Calculations with HSE06 in VASP are used to search 8 crystals that contain silicon for one with a volume per atom of 26.90 Å³, within 0.50 Å³. Only one candidate is calculated at a time. The following table gives the known mean atomic mass of every candidate.

```
candidate,structure,mean atomic mass (u)
ZnSiN2,Pna2_1,30.37
Si2SnO6,C222,30.10
NbCoSi,half-Heusler,59.97
AlSiCN,P3m1,20.27
SiN2,Pa-3,18.70
Ca3SiO,Imma,32.86
CdSiSbAs,I2_12_12_1,84.29
SnSiO4,F-43m,35.13
```

Earlier results for crystals that contain silicon show that those with a higher mean atomic mass mostly have a larger volume per atom. This is used to guide the choice of the next candidate. A first calculation is made for SiN2, giving 7.19 Å³. A value below the target calls for a crystal with a higher mean atomic mass. The choice falls on CdSiSbAs (84.29 u), which yields 26.97 Å³. Since the target of 26.90 Å³ is met within the tolerance, this crystal is taken as the answer.